### Lattice parameter a of CaMgGe (half-Heusler) as a function of share of Mg replaced by Pb

This record follows a search for the share of Mg replaced by Pb that brings the lattice parameter a of CaMgGe (half-Heusler) to 7.229 Å, within 0.020 Å. All runs used PBE in SIESTA. Keep in mind that runs exist for 0, 25, 50, 75 and 100 % only.

The first run, at 0 %, gives 6.811 Å. With the first run at the edge of the range and its value too low, there is just one direction left. We continue with 50 % and obtain 7.017 Å. That moved in the right direction but fell short, so we go on to 75 % and get 7.117 Å. We are closer but not yet there, so the next run goes further, to 100 %, and gives 7.218 Å. This is within the tolerance, so the search stops here.

For reference, all of these runs are collected in the following table, in the order they were carried out.

| share replaced (%) | a (Å) |
|---|---|
| 0 | 6.811 |
| 50 | 7.017 |
| 75 | 7.117 |
| 100 | 7.218 |